Here the question is which of 9 crystals that contain gallium reaches a minimum direct gap of 3.38 eV within 0.10 eV, answered by calculating one candidate at a time with B3LYP in the unnamed plane-wave code. For every crystal, the structure entering these calculations had first been relaxed with PBEsol. For each candidate, the known mean atomic mass is given in the following table.

```
candidate            mean atomic mass (u)
Al4GaSbAs4 (R3m)                     59.9
GaPO4 (C222_1)                       27.4
ScGaN2 (R-3m)                        35.7
NaLiGa2Se4 (C222_1)                  60.7
GaInSbAs (P3m1)                      95.3
GaInCdO4 (R3m)                       51.6
YGaN2 (R-3m)                         46.7
YScGaN3 (P3m1)                       40.9
GaInGeO4 (R3m)                       45.9
```

Among crystals that contain gallium, a higher mean atomic mass has mostly gone with a smaller minimum direct gap in earlier results, and the choice of candidates follows this trend.

To begin, ScGaN2 is taken, giving a minimum direct gap of 4.63 eV. Too high. A crystal with a higher mean atomic mass is chosen, GaInCdO4 (51.6 u), and gives 2.57 eV. The linear estimate based on the last two results is a mean atomic mass of about 45.3 u. Of the candidates not yet calculated, GaInGeO4 (45.9 u) lies nearest and yields 3.37 eV. The search thus ends with this crystal, which meets the target within the tolerance.